## Picking a crystal from crystals of space group Cm to match a set formation energy

Here I look among 12 crystals of space group Cm for one with a formation energy of −0.5987 eV/atom within 0.1000 eV/atom, calculating each candidate in turn with PBEsol in Quantum ESPRESSO 7.5. For each candidate I already know the mean nearest-neighbour distance from earlier calculations:

```
candidate     mean nearest-neighbour distance (Å)
Ta3Nb3AsP5                                   2.52
Al4AsP3                                      2.38
Zn2Cd2TeSe3                                  2.53
Al2GaInAs2P2                                 2.43
La2ScAlO6                                    2.02
Y3AlO6                                       2.01
NaLiMgGeO4                                   1.99
Au3Sn2Sb2                                    2.84
Al2GaSb2N                                    2.17
ScAlGa2In2N6                                 1.97
MgAu2SiSe3S                                  2.32
HfNb5C3N3                                    2.17
```

Earlier results for crystals of space group Cm show that those with a larger mean nearest-neighbour distance mostly have a higher formation energy. I use this to choose the next candidate. First I calculate Au3Sn2Sb2: −0.0648 eV/atom. The value is too high, so the next candidate is Ta3Nb3AsP5, with a smaller mean nearest-neighbour distance of 2.52 Å. It yields −0.9979 eV/atom. The result is below the target. Next I try Zn2Cd2TeSe3, whose mean nearest-neighbour distance is larger (2.53 Å), and obtain −0.5073 eV/atom. That matches the target of −0.5987 eV/atom within the tolerance, so I stop here.